Among 13 crystals that contain silicon, a crystal with an effective electron mass of 0.69 mₑ within 0.02 mₑ is sought. The candidates are calculated one after another with r2SCAN in the unnamed plane-wave code.

Earlier calculations provide the band gap for each candidate, as summarized below.

| candidate | structure | band gap (eV) |
|---|---|---|
| AlAgSiS4 | I-4 | 3.355 |
| HfSiO4 | P6_3mc | 5.360 |
| HfSiO4 | P-6m2 | 5.322 |
| SiGeSn2O8 | I-4m2 | 2.517 |
| Si3Ge3N8 | C2 | 3.548 |
| Hf3Si3N8 | P-6 | 2.783 |
| SiC3O8 | C2 | 7.524 |
| Lu2Si2O7 | P2_1/m | 5.703 |
| SiGeSnN4 | Cm | 1.613 |
| Si3GeSeN4O | P1 | 4.195 |
| Ba6SiSnO10 | I-42m | 2.469 |
| Si4GeC3O16 | C2 | 6.241 |
| Si4PbC5 | P3m1 | 0.387 |

Earlier results for crystals that contain silicon show that those with a larger band gap mostly have a larger effective electron mass. This trend was used to guide the choice of candidates.

The first crystal examined is Hf3Si3N8, and its effective electron mass is 0.44 mₑ. The result lies below the target. Accordingly, AlAgSiS4, whose band gap of 3.355 eV is larger, is calculated next and gives 0.36 mₑ. For AlAgSiS4, the result departs from the target rather than approaching it, which shows that the band gap does not fully determine the outcome. The search proceeds. To raise the result, a crystal with a larger band gap is selected: Si3GeSeN4O (4.195 eV). Its calculation yields 0.71 mₑ. This crystal meets the target within the tolerance and is thus the one being looked for.